The question here is at which pressure the lattice parameter a of La2ZnNiS6 (R-3) reaches 6.897 Å, within 0.004 Å. It is answered with PBE calculations in VASP. For this question the available runs cover 0, 1, 2 and 4 GPa only.

At 0 GPa, the starting point, the calculation yields 6.918 Å. So far the result is too high. It is known that pressure usually shortens the lattice parameters, so 2 GPa is the natural next step, and it gives 6.876 Å. Taking a straight line through the previous two runs, the target falls at about 1.0 GPa, and the closest setting that can be used, 1 GPa, produces 6.896 Å. The result lies within the allowed deviation from the target, so the search ends after three runs.

The following table gathers all of these runs in the order in which they were carried out.

```
pressure (GPa)  a (Å)
0               6.918
2               6.876
1               6.896
```